I search for the biaxial strain in the (001) plane that brings the strain normal to the plane of Si3Ge4Sn (P-43m) to -0.9 % ± 0.2 %, calculating with MACE-MPA-0 in MACE. Available settings: -2, -1, +1 and +2 %. Calculations at other settings are not possible.

My first run is at -2 %. It gives 2.2 %.

The value so far is too high. Since a crystal that is stretched in a plane usually gets thinner across it, I moved to +1 %, which gives -1.0 %.

This result lies within the tolerance of the target, and I stop after two runs.

Between the runs, an interpolation puts the exact value of -0.9 % at about +0.91 %.